Using PBE as run in VASP, calculations are performed for MgZnAl4O8 (F-43m) at several values of the biaxial strain in the (001) plane until its band gap lies within 0.02 eV of 4.19 eV. All structures entering these calculations had previously been relaxed with PBEsol. It should be kept in mind that the runs are restricted to the settings 0, +1.2, +2.4 and +3.6 %.

The first calculation, at 0 %, gives 4.47 eV. The search began at one of the two extreme settings, and the value obtained there was too high. This leaves only the settings on a single side as options, and +1.2 % was run next. It gave 4.35 eV. Drawing a straight line through the last two runs places the target near +2.8 %. The closest setting that can be used is +2.4 %, and there the result is 4.23 eV. Since the target has not yet been reached but the direction is correct, the next calculation goes further, to +3.6 %, and gives 4.12 eV. The target of 4.19 eV lies between the results for +2.4 % and +3.6 %, which are neighbouring settings, yet neither result falls within the tolerance. The closest is +2.4 %, with 4.23 eV. A straight line between the two results reaches the target at about +2.8 %.